The maximum gap near the Fermi level of GaAgO2 (R-3m) should come to 0.30 eV, give or take 0.03 eV. We vary the share of Ag replaced by Hg and compute the maximum gap near the Fermi level with SCAN+rVV10 in VASP 6.6.1. The structures were relaxed beforehand with r2SCAN. The search is limited to 0, 7.69, 14.29 and 25 %. Runs at other settings are not possible.

First run: 7.69 %, giving 0.78 eV. This is too high. One run does not show which way to go, so we try 0 %. It gives 0.99 eV. A straight line through the last two runs reaches the target near 25.3 %. The closest available setting is 25 %, which gives 0.24 eV. At 7.69 % and 25 % the value is on opposite sides of the target. A run at 14.29 % gives 0.41 eV. Between 14.29 % and 25 % there is no further setting to try. Their results enclose the target of 0.30 eV, yet neither meets the tolerance. The best is 25 %, at 0.24 eV. A linear estimate puts the target at about 21.2 %.